# Effect of number of layers on the ionisation energy of WSe2 (P6_3/mmc)

Sought here is the number of layers at which WSe2 (P6_3/mmc) attains an ionisation energy of 4.929 eV, within 0.010 eV, as calculated with PBE+D3(BJ) in VASP 6.6.1. For this search, the permitted settings are 1, 2, 3 and 4 layers and no others.

The search begins at 4 layers, which gives 4.810 eV. Because the opening run already used the outermost setting and came out too low, the search could move in one direction only. The next run used 3 layers, with the result 4.832 eV. The last step went the right way but not far enough, so the next run is at 2 layers, further on. It gives 4.927 eV. This lies within the tolerance, and the search ends here.